### Finding the biaxial strain in the (0001) plane that gives SiSn (wurtzite) a target volume per atom

The volume per atom of SiSn (wurtzite) depends on the biaxial strain in the (0001) plane, and r2SCAN runs in VASP 6.6.1 are used to find where it reaches 28.05 Å³, within 0.07 Å³. Calculations can be performed at 0, +0.75, +1.5 and +2.25 % only.

The search starts at +1.5 %, where the result is 27.87 Å³. It is known that stretching a crystal usually gives it more volume. As the value so far is too low, +2.25 % is the appropriate next setting. It yields 28.22 Å³. Between +1.5 % and +2.25 % the result passes the target of 28.05 Å³, but both values stay outside the tolerance and no further setting is available. The best result is 28.22 Å³, at +2.25 %. A straight line through the two results reaches the target at about +1.89 %.